I looked for the pressure at which Ga3InSe2S2 (P3m1) has a mean nearest-neighbour distance of 2.4393 Å, allowing 0.0020 Å either way, and used SevenNet-0+D3(BJ) in SevenNet 0.13.0 for every run. The settings are limited to 0, 1.5, 3 and 4.5 GPa, so any run has to use one of them.

At 0 GPa, the first run gave 2.4562 Å. The value so far is too high. Since pressure usually brings the atoms closer together, I moved to 1.5 GPa, which gave 2.4404 Å. Since this lies within the tolerance, no further runs were needed. The search took two runs in total.